## Setting share of Zn replaced by Mg to reach a chosen bulk modulus in ZnO (zinc blende)

At which share of Zn replaced by Mg does the bulk modulus of ZnO (zinc blende) reach 124.26 GPa, within 0.70 GPa? This is determined here through PET-OMat-S calculations in UPET. The admissible settings are limited to 0, 25, 50, 75 and 100 %.

At 100 %, the initial calculation yields 113.41 GPa. An extreme setting was used for the first run, and the resulting value fell short of the target. The remaining settings all lie on one side of it. Of these, 50 % came next and gave 120.35 GPa. A straight line through the last two runs reaches the target at about 22 %. The nearest available setting, 25 %, gives 124.09 GPa. The target of 124.26 GPa is met at 25 %, with 124.09 GPa. The search took three runs.

The complete record of runs, in the order in which they were made, is as follows.

```json
[
  {"share replaced (%)": 100, "bulk modulus (GPa)": 113.41},
  {"share replaced (%)": 50, "bulk modulus (GPa)": 120.35},
  {"share replaced (%)": 25, "bulk modulus (GPa)": 124.09}
]
```